Among 13 crystals of four elements, which one has a Young's modulus of 243 GPa (within 8 GPa)? We compute candidates singly with PBEsol in the unnamed plane-wave code.

Earlier calculations supply the volume per atom for all candidates. We list them in the table below.

| candidate | structure | volume per atom (Å³) |
|---|---|---|
| AlGa2In3N6 | P3m1 | 13.2 |
| Ag2HgGeSe4 | I-42m | 25.8 |
| Al6SbAs3P2 | P3m1 | 23.0 |
| TiV2CN2 | P-6m2 | 9.0 |
| AlGa3SbP3 | Pmm2 | 22.1 |
| Ba2TiRuO6 | Fm-3m | 12.5 |
| Sc2AlGaO6 | R3 | 10.3 |
| Ba2AlOsO6 | Fm-3m | 12.2 |
| Ba2CuTeO6 | I4/mmm | 13.3 |
| YGaIn2O6 | P-6m2 | 13.1 |
| AlGaAsP3 | P3m1 | 20.7 |
| GaCu2BS4 | I-42m | 15.9 |
| Zn4SiGe3O12 | R3 | 9.3 |

Among crystals of four elements, a larger volume per atom mostly goes with a lower Young's modulus, according to earlier results. This guides our choice of candidates. First we compute AlGa3SbP3 and find a Young's modulus of 111 GPa. That is too low, so we take a crystal with a smaller volume per atom: GaCu2BS4, with 15.9 Å³. It gives 122 GPa. We need a smaller volume per atom and take Sc2AlGaO6, with 10.3 Å³. It returns 246 GPa. This meets the target 243 GPa, so this crystal is the one we look for. The search ends after three runs.